The question addressed here is at which biaxial strain in the (11-20) plane the density of TiCo6Ge6 (P6/mmm) comes to 8.454 g/cm³ within 0.020 g/cm³. Calculations with PBEsol in VASP provide the answer. Runs can be carried out at -2, -1, 0, +1 and +2 %, and at no other setting.

The first run, at 0 %, gives 8.577 g/cm³. Physical reasoning fixes the next step. The present value is too high, and stretching a crystal usually lowers its density, so the search continues with +2 %, giving 8.352 g/cm³. The last two runs, joined by a straight line, point to roughly +1.1 %. At +1 %, the closest setting that can be used, the result is 8.464 g/cm³. The target of 8.454 g/cm³ is thereby met within the tolerance, and the search ends after three runs.

In the order in which they were performed, the runs are as follows.

| strain (%) | density (g/cm³) |
|---|---|
| 0 | 8.577 |
| 2 | 8.352 |
| 1 | 8.464 |